For Y2ScInN4 (I4/mmm), the biaxial strain in the (110) plane is sought that gives a mean nearest-neighbour distance of 2.31 Å to within 0.01 Å. Each setting is evaluated with PET-OMAD-S+D3(BJ) in UPET. Runs can be carried out at -2, -1, 0 and +2 %, and at no other settings.

At 0 %, the initial calculation yields 2.29 Å. It is known that stretching a crystal usually moves its atoms apart. With the current value too low, the search therefore continues at +2 %, where the result is 2.31 Å. The result is close enough to the target value of 2.31 Å, so the search ends after two runs.